The question is which of 11 crystals that contain oxygen has a minimum direct gap of 2.770 eV, within 0.200 eV. The minimum direct gap is calculated with HSE06 in the unnamed code, one candidate at a time. Before these calculations, the structures had been relaxed with a different method, PBE.

Here are the candidates with their mean atomic mass, which is known beforehand.

| candidate | structure | mean atomic mass (u) |
|---|---|---|
| KBrO3 | R3m | 33.4 |
| Hf3TiO8 | P-4m2 | 59.3 |
| BaSrPb2O6 | Cmmm | 73.5 |
| TiSi3O8 | Pmm2 | 21.7 |
| AlInCdO4 | R3m | 45.5 |
| Ti2Sn3O10 | Cmmm | 40.8 |
| SrLaAgTeO6 | F-43m | 55.8 |
| Si3SnO8 | Pmm2 | 27.6 |
| Sc3InO6 | R-3 | 34.6 |
| ScBiO3 | I4/mcm | 60.4 |
| Rh2O3 | R-3c | 50.8 |

Earlier results for crystals that contain oxygen show that those with a higher mean atomic mass mostly have a smaller minimum direct gap. That is a useful guide when choosing the next candidate.

First up is Si3SnO8, with a minimum direct gap of 5.006 eV. Too high. A higher mean atomic mass should help, so Rh2O3 is next, with a mean atomic mass of 50.8 u, and it gives 2.644 eV. So this crystal is the one, found after two runs.